# Finding the biaxial strain in the (0001) plane that gives YSc5N6 (P-3m1) the wanted in-plane stress

This search looks for the biaxial strain in the (0001) plane at which the in-plane stress of YSc5N6 (P-3m1) equals 9.708 GPa, with a tolerance of 1.000 GPa. The calculations are done with PET-OMAD-S in UPET. Calculations are available only at -2.4, -1.2, +1.2 and +2.4 %.

The first run, at -1.2 %, gives -5.722 GPa.

So far the result is too low. It is known that more stretching needs more tensile stress. The search therefore moves to +2.4 %, which gives 10.128 GPa.

The search ends here, after two runs. The result is within the tolerance.

Exactly 9.708 GPa would correspond, by interpolation, to about +2.30 %.